Here we search 17 indium vacancies for one with a defect formation energy of 6.053 eV, accepting a deviation of 0.200 eV. The calculations, made one candidate at a time, use PBE in Quantum ESPRESSO. We start from earlier calculations, which provide the outward shift of the neighbours of each candidate. The following table summarizes them.

| candidate | crystal structure | defect | mean outward shift of neighbours (Å) |
|---|---|---|---|
| AlInO3 | R3c | In vacancy, cell of 39 atoms | 0.14 |
| AlGa2In3N6 | P3m1 | In vacancy (site 1 of 3), cell of 35 atoms | 0.09 |
| In2CS | R3m | In vacancy (4-fold site), cell of 27 atoms | 0.39 |
| GaInP2 | P-4m2 | In vacancy, cell of 31 atoms | -0.22 |
| ScInN2 | Amm2 | In vacancy (site 2 of 3), cell of 23 atoms | 0.10 |
| Ga2In2AsP3 | R3m | In vacancy (next to 1 As and 3 P), cell of 31 atoms | -0.28 |
| AlGaIn2As4 | P-42m | In vacancy, cell of 31 atoms | -0.28 |
| YScInN3 | Pmmm | In vacancy (site 2 of 2), cell of 23 atoms | 0.09 |
| YSc2InN4 | C2/m | In vacancy, cell of 31 atoms | 0.14 |
| In2CO | P3m1 | In vacancy (next to 3 C and 1 O), cell of 35 atoms | 0.17 |
| AlIn5P6 | P-4m2 | In vacancy (site 3 of 3), cell of 23 atoms | -0.11 |
| In2SbAs | P3m1 | In vacancy (next to 1 As and 3 Sb), cell of 35 atoms | -0.48 |
| InAgO2 | R-3m | In vacancy, cell of 27 atoms | 0.27 |
| GaIn3As4 | P-43m | In vacancy, cell of 31 atoms | -0.32 |
| GaInN2 | P-4m2 | In vacancy, cell of 31 atoms | 0.14 |
| GaIn5N6 | P3m1 | In vacancy (site 2 of 5), cell of 35 atoms | 0.24 |
| InAlN2 | Pmn2_1 | In vacancy, cell of 31 atoms | 0.14 |

For indium vacancies, earlier results suggest a simple rule: where the outward shift of the neighbours is larger, the defect formation energy is mostly higher as well. We let this rule guide the search.

The first candidate is the In vacancy in InAlN2, with a calculated defect formation energy of 5.657 eV.

Because this is too low, the next run is for the In vacancy in GaIn5N6, a crystal with a larger outward shift of the neighbours (0.24 Å). It yields 5.991 eV.

This is the crystal we were looking for, and the search ends here after two runs.